### BeSnAs2 (I-42d): thickness of a film with (110) faces required for a given ionisation energy

At which thickness of a film with (110) faces does the ionisation energy of BeSnAs2 (I-42d) come to 4.915 eV, within 0.007 eV? This is determined by calculations with PBEsol+D3(BJ) in VASP. Structures used here come from an earlier relaxation with r2SCAN. The available settings are limited to 4, 7.9, 11.9 and 15.8 Å, and no runs are possible in between.

At 4 Å, the first calculation yields 5.182 eV.

Setting 11.9 Å was chosen next. The first run, at the end of the available range, had given a value above the target, which leaves only settings on one side. The run with 11.9 Å gives 4.914 eV. This is within tolerance of the target, and the search ends.